Selecting from films that contain tungsten by surface energy

Among 14 films that contain tungsten, one with a surface energy within 0.1 J/m² of 2.9 J/m² is sought. Calculations with PET-OMAD-S in UPET are run for one candidate at a time. From earlier calculations, the candidates have the following values of the mean nearest-neighbour distance.

<table>
<tr><th>candidate</th><th>crystal structure</th><th>film</th><th>mean nearest-neighbour distance (Å)</th></tr>
<tr><td>WMo3(110)</td><td>P4/mmm</td><td>6.7 Å</td><td>2.6559</td></tr>
<tr><td>TiWO5(100)</td><td>Pmn2_1</td><td>9.5 Å</td><td>1.7929</td></tr>
<tr><td>Nb2WCN2(11-20)</td><td>P3m1</td><td>8.8 Å</td><td>2.1114</td></tr>
<tr><td>WMo2Si6(001)</td><td>C222</td><td>6.6 Å</td><td>2.5252</td></tr>
<tr><td>NbWMoSi6(100)</td><td>Fmm2</td><td>9.1 Å</td><td>2.5505</td></tr>
<tr><td>WMoN2(10-10)</td><td>P-3m1</td><td>9.8 Å</td><td>2.1153</td></tr>
<tr><td>TaWN2(11-20)</td><td>P-6m2</td><td>5.8 Å</td><td>2.0761</td></tr>
<tr><td>W3Si5Ge(100)</td><td>Fmm2</td><td>6.8 Å</td><td>2.5470</td></tr>
<tr><td>WPbO4(001)</td><td>I4_1/a</td><td>9.2 Å</td><td>1.9177</td></tr>
<tr><td>TaW2(100)</td><td>Fmmm</td><td>4.8 Å</td><td>2.6273</td></tr>
<tr><td>W4Mo3(110)</td><td>I4/mmm</td><td>6.7 Å</td><td>2.6626</td></tr>
<tr><td>TaNbW2(001)</td><td>C2/c</td><td>4.6 Å</td><td>2.5803</td></tr>
<tr><td>MgWO4(001)</td><td>P2/c</td><td>7.5 Å</td><td>1.8478</td></tr>
<tr><td>W2MoSi6(001)</td><td>Fmmm</td><td>13.7 Å</td><td>2.5392</td></tr>
</table>

Among films that contain tungsten, a larger mean nearest-neighbour distance has mostly gone with a higher surface energy in earlier results, and the search uses this as a guide.

The search begins with W3Si5Ge(100), which gives 2.2 J/m². Since the value is below the target, a candidate with a larger mean nearest-neighbour distance is chosen: W4Mo3(110), at 2.6626 Å. Its result is 3.4 J/m². The last two results, joined by a straight line, point to a mean nearest-neighbour distance near 2.6144 Å. Next is TaW2(100), whose mean nearest-neighbour distance of 2.6273 Å is the closest remaining. The result is 3.8 J/m². Contrary to the rule of thumb, TaW2(100) took the value further from the target. Clearly mean nearest-neighbour distance does not decide everything, and the search continues. Since the value is above the target, a candidate with a smaller mean nearest-neighbour distance is chosen: NbWMoSi6(100), at 2.5505 Å. Its result is 2.1 J/m². Following a straight line through the previous two results, a mean nearest-neighbour distance of about 2.5866 Å should hit the target. The candidate nearest to that is TaNbW2(001) (2.5803 Å), giving 2.9 J/m². With this result, the search has found its crystal.